This memo sets out a search among 8 crystals that contain phosphorus for a cohesive energy of 2.04 eV/atom within 0.04 eV/atom, calculating one candidate at a time with Hartree-Fock in VASP. Before these calculations, all structures had been relaxed using r2SCAN. For guidance, the mean atomic mass of each candidate, already known, is tabulated below.

| candidate | mean atomic mass (u) |
|---|---|
| Al2In2As3P (Amm2) | 67.42 |
| InPSe2S2 (C2) | 61.31 |
| Cs2Ca2AsP (P4mm) | 75.31 |
| AlP (wurtzite) | 28.98 |
| Mg2PN3 (Cmc2_1) | 20.27 |
| MgP2O6 (C2/m) | 20.25 |
| B3Sb2P (Cmc2_1) | 51.15 |
| BeAl2SiP4 (I-42m) | 26.87 |

The selection draws on earlier results for crystals that contain phosphorus, in which a higher mean atomic mass has mostly been accompanied by a lower cohesive energy.

First candidate: MgP2O6, giving a cohesive energy of 3.08 eV/atom. The value exceeds the target. We therefore moved to InPSe2S2, whose mean atomic mass is higher at 61.31 u, and obtained 1.57 eV/atom. From the last two results, a linear estimate puts the target at a mean atomic mass of roughly 48.53 u. Among those left, B3Sb2P is nearest with 51.15 u. It yielded 2.53 eV/atom. Search closed after three runs. On the results to date and the rule used to guide the search, the required crystal should have a mean atomic mass between 51.15 u and 61.31 u. None of the candidates not yet tried falls within that range. The nearest result was that of InPSe2S2, at 1.57 eV/atom.